Using PBE in VASP, candidates among 14 films that contain silicon are calculated one by one until one has a work function within 0.05 eV of 4.79 eV.

Given data: the mean nearest-neighbour distance of every candidate, taken from earlier calculations.

```
candidate      crystal structure                     film  mean nearest-neighbour distance (Å)
Pt2SiGe(010)              Pmc2_1                   18.3 Å                               2.4300
MoSiC2(11-20)             P6_3mc                    6.2 Å                               1.8754
CoIrSiGe(001)               P2_1                    4.8 Å                               2.3202
NiPdSi(110)         half-Heusler                    7.8 Å                               2.3524
Ni2RuSi6(110)               Immm                    9.5 Å                               2.3487
ZrTiSi4(110)                F222                    8.6 Å                               2.5426
AlNi4Si3(100)                  –  10 Å, Al at the surface                               2.2999
VPtSi(110)          half-Heusler                    8.2 Å                               2.4653
SrAg2Si2(100)             I4/mmm                    4.4 Å                               2.5867
CoPdSiGe(110)               P4mm                    7.0 Å                               2.3627
ZrSi2(001)                  Cmcm                    9.2 Å                               2.5399
ZrSi(001)                   Cmcm                    9.4 Å                               2.5749
PdPtSi2(100)              Pmn2_1                    7.2 Å                               2.3953
CoNi2Si6(100)               Immm                    5.7 Å                               2.3178
```

Earlier results for films that contain silicon show that those with a larger mean nearest-neighbour distance mostly have a smaller work function. This guides the choice of the next candidate.

Starting with ZrTiSi4(110), the result is 3.97 eV.

The result lies below the target, so CoNi2Si6(100), whose mean nearest-neighbour distance is smaller at 2.3178 Å, is tried. It gives 4.87 eV.

Drawing a straight line through the last two results gives a mean nearest-neighbour distance of about 2.3378 Å for the target. Next, then, is Ni2RuSi6(110) (2.3487 Å), with 5.02 eV.

With Ni2RuSi6(110), the result moved away from the target, which the rule of thumb did not predict. Mean nearest-neighbour distance is not everything, and the search continues. Since the value is too high, the search moves to a larger mean nearest-neighbour distance. The choice is Pt2SiGe(010) (2.4300 Å), which gives 4.59 eV.

Next comes PdPtSi2(100), whose mean nearest-neighbour distance of 2.3953 Å is nearest to 2.3922 Å, where a straight line through the last two results reaches the target. It gives 4.78 eV.

The search therefore ends here, after five runs, with the crystal that reaches 4.79 eV.